## Finding the biaxial strain in its plane at which GeSe (single layer) reaches a target maximum zone-centre phonon frequency without LO shift

To find the biaxial strain in its plane that brings the maximum zone-centre phonon frequency without LO shift of GeSe (single layer) to 241.7 cm⁻¹ (tolerance 0.8 cm⁻¹), we ran a series of PBEsol calculations in VASP. Only the settings -3, -1.5, 0, +1.5 and +3 % are accessible in the present set of runs.

Our initial setting of 0 % gives 235.4 cm⁻¹. A second run at -1.5 %, made because the first value was too low and the direction not yet known, yields 231.5 cm⁻¹. Linear estimation from the last two results places the target near +2.4 %, so we ran +3 %, which yields 242.1 cm⁻¹. No further settings were tried, as this value falls within the tolerance. The search thus required three runs.

All calculations from this search appear in the following table, in the order in which they were run.

```
strain (%),"max. phonon at Γ, no LO shift (cm⁻¹)"
0,235.4
-1.5,231.5
3,242.1
```